The task is to find, among 12 crystals of space group P2 that contain oxygen, a crystal with a longitudinal speed of sound of 6.51 km/s give or take 0.06 km/s. We work through the candidates one by one, using MACE-MPA-0 in MACE 0.3.16. The mean atomic mass of the candidates is already available and is listed here.

| candidate | mean atomic mass (u) |
|---|---|
| GaCuW2O8 | 52.4 |
| ZrHfSn2O8 | 52.9 |
| HfSiGeSnO8 | 43.8 |
| Sc2TaNbO8 | 41.0 |
| SiSn3O8 | 42.7 |
| LuYTaNbO8 | 55.5 |
| LuScTa2O8 | 59.2 |
| Hf2TiSnO8 | 54.3 |
| LuTa2AlO8 | 57.7 |
| La2TaNbO8 | 56.6 |
| Y2TaNbO8 | 48.3 |
| ZrHfNb2O8 | 48.6 |

Earlier results for crystals of space group P2 that contain oxygen show that those with a higher mean atomic mass mostly have a lower longitudinal speed of sound. We use this to guide the choice among the candidates.

First up is ZrHfSn2O8. Its longitudinal speed of sound is 5.93 km/s. The value lies below the target, so we turn to Y2TaNbO8, whose mean atomic mass of 48.3 u is lower. It comes out at 5.91 km/s. Here the rule of thumb did not hold, since Y2TaNbO8 moved the result away from the target. The mean atomic mass is only part of the picture, and the search continues. We are too low, which points to a crystal with a lower mean atomic mass. With 42.7 u, SiSn3O8 fits, and it gives 7.16 km/s. A linear estimate from the last two results suggests a mean atomic mass of roughly 45.6 u. HfSiGeSnO8, with 43.8 u, is the nearest candidate left, and its result is 6.47 km/s. This is the crystal that meets the target, found after four runs.